**Finding the strain along [010] under uniaxial stress that gives BiSeI (Pnma) a chosen volume per atom**

Calculations with PBE+D3(BJ) in VASP seek the strain along [010] under uniaxial stress at which the volume per atom of BiSeI (Pnma) equals 31.99 Å³, within 0.01 Å³. Runs can be made at -0.8, 0, +0.8 and +1.6 % only.

The first run is made at 0 %. The result is 31.91 Å³. The result so far was too low. Since stretching a crystal usually gives it more volume, the next run used +1.6 %. It gave 32.06 Å³. The last two runs define a straight line. It meets the target at about +0.85 %. The next run is at +0.8 %, the nearest setting. The result is 31.99 Å³. This is close enough to the target. The search took three runs in all.